For Te (Pm-3m) we seek the share of Te replaced by Se that brings its bulk modulus to 66.82 GPa, allowing a tolerance of 1.00 GPa. The calculations are run with PBE+D3 in CP2K 2026.2. Runs are available at 0, 25, 62.5, 75 and 100 % only, so the answer must be sought among these settings.

We begin at 25 % and obtain 59.68 GPa.

The result falls short of the target, and one run gives no sense of direction, so the next trial is at 75 %. It returns 71.36 GPa.

The straight line through the last pair of points crosses the target at about 56 %, so the next run is at 62.5 %, the nearest setting. It yields 66.49 GPa.

That result is close enough to the target of 66.82 GPa, and the search ends after three runs.

Collecting the runs together in the order in which they were made gives the following table.

| share replaced (%) | bulk modulus (GPa) |
|---|---|
| 25 | 59.68 |
| 75 | 71.36 |
| 62.5 | 66.49 |